Which strain along [010] under uniaxial stress gives GeSe (Pnma) a minimum direct gap of 1.48 eV, within 0.01 eV? To find out, we calculate the minimum direct gap with HSE06 in PySCF at several settings. We did not relax the structures with the same method: that step had already been done with r2SCAN+rVV10. Only the settings -1.5, -0.75, 0, +0.75 and +1.5 % are open to calculation, and no values in between can be tried.

The search opens with a run at 0 %, which gives 1.41 eV. The value is too low, but from one run we cannot tell the direction. So we try -0.75 %, which gives 1.34 eV. The last two points, joined by a straight line, reach the target at about +0.75 %. At +0.75 %, the nearest setting, the result is 1.45 eV. A straight line through the last two runs reaches the target at about +1.16 %. The nearest setting available is +1.5 %, which gives 1.50 eV. The search ends without a match. Of the two neighbouring settings +0.75 % and +1.5 %, whose results enclose 1.48 eV, +1.5 % comes closest with 1.50 eV, though still outside the tolerance. If we draw a straight line between the two results, it meets the target at about +1.20 %.